We have 12 crystals that contain carbon and want one with a density of states near the Fermi level of 0.183 states/eV per atom, allowing 0.010 states/eV per atom. Calculations with rev-vdW-DF2 in Quantum ESPRESSO 7.5 are made for one candidate at a time.

Each candidate's mean atomic mass is already available. The table below collects these values.

```json
[
  {"candidate": "Tl4GeC2", "structure": "R3m", "mean atomic mass (u)": 130.60},
  {"candidate": "Si4GeC3", "structure": "Pmm2", "mean atomic mass (u)": 27.63},
  {"candidate": "Ge3C2", "structure": "R3m", "mean atomic mass (u)": 48.38},
  {"candidate": "Ga4C", "structure": "P-43m", "mean atomic mass (u)": 58.18},
  {"candidate": "Sn3C2", "structure": "R3m", "mean atomic mass (u)": 76.03},
  {"candidate": "Si3PbC6", "structure": "R3m", "mean atomic mass (u)": 36.35},
  {"candidate": "Si3C2", "structure": "R3m", "mean atomic mass (u)": 21.66},
  {"candidate": "SnB4C2", "structure": "R3m", "mean atomic mass (u)": 26.57},
  {"candidate": "Mo3Sn2Pb2C3", "structure": "P3m1", "mean atomic mass (u)": 97.57},
  {"candidate": "Tl2PbC2", "structure": "P-3m1", "mean atomic mass (u)": 128.00},
  {"candidate": "TaSi3SnC3", "structure": "R3m", "mean atomic mass (u)": 52.49},
  {"candidate": "SiSn4C3", "structure": "P3m1", "mean atomic mass (u)": 67.37}
]
```

To choose the next candidate, we use a trend seen in earlier results for crystals that contain carbon: where the mean atomic mass is higher, the density of states near the Fermi level is mostly higher as well. The search opens with Sn3C2. Its density of states near the Fermi level is 0.197 states/eV per atom. The value lies above the target. Moving to a lower mean atomic mass, we calculate SiSn4C3, whose mean atomic mass is 67.37 u, and get 0.316 states/eV per atom. The value for SiSn4C3 lies further from the target, which the rule of thumb did not predict. So the mean atomic mass is not all that matters, and we go on. Since we are above the target, we choose a crystal with a lower mean atomic mass. Si3PbC6, at 36.35 u, gives 0.184 states/eV per atom. That is close enough to the target of 0.183 states/eV per atom, so this crystal is our answer.